### Li2TaNbS6 (R3): finding the right biaxial strain in the (0001) plane for a target band gap

Take Li2TaNbS6 (R3). Which biaxial strain in the (0001) plane gives it a band gap of 0.858 eV, to within 0.006 eV? We'll find out by running PBE in SIESTA. The choices are -2, -1, 0, +1 and +2 %. Those are the only settings we can run.

Let's begin at -2 %. We get 0.781 eV. The first run used the extreme setting. Its value came out too low. That leaves one direction. We try -1 % and get 0.811 eV. Put a straight line through those two points. The target sits at roughly +0.6 %. We run +1 %, the nearest setting, and get 0.870 eV. So the target lies between the results at -1 % and +1 %. We pick 0 %, which sits between them. It gives 0.840 eV. No setting hits the target. 0.858 eV falls between the results of 0 % and +1 %, which are neighbours. Both miss the tolerance. +1 % comes closest, at 0.870 eV. Drawing a line between them, we would hit the target near +0.6 %.